Among 11 crystals that contain tin, one with a formation energy of -1.865 eV/atom within 0.070 eV/atom is sought. Candidates are calculated one after another using PBE+U in VASP.

The table below lists the candidates together with their known mean atomic mass.

```
candidate,mean atomic mass (u)
Sr2NiSn3O9 (Fmm2),48.94
CrIn6Sn2O9 (Fm-3m),62.35
Fe2SnF6 (P4_2/mnm),38.27
VSnBiO5 (P-1),57.33
MnCrSnO4 (P2_12_12_1),41.38
Li4Co3Sn5O16 (Cm),37.65
Mn4SiSnO8 (I-4m2),35.32
EuAu4Sn2 (I4/mcm),168.18
EuGe2SnP3 (Pmc2_1),72.69
ZnNiSnO4 (Imma),43.83
CoAuSnF7 (Cmcm),50.76
```

The choice of candidates rests on a trend seen in earlier results for crystals that contain tin, where a higher mean atomic mass mostly comes with a higher formation energy. For the first candidate, ZnNiSnO4, the calculation gives -1.793 eV/atom. A result above the target calls for a crystal with a lower mean atomic mass. The next candidate, MnCrSnO4 (41.38 u), gives -1.881 eV/atom. This crystal thus meets the target of -1.865 eV/atom within the tolerance and ends the search after two runs.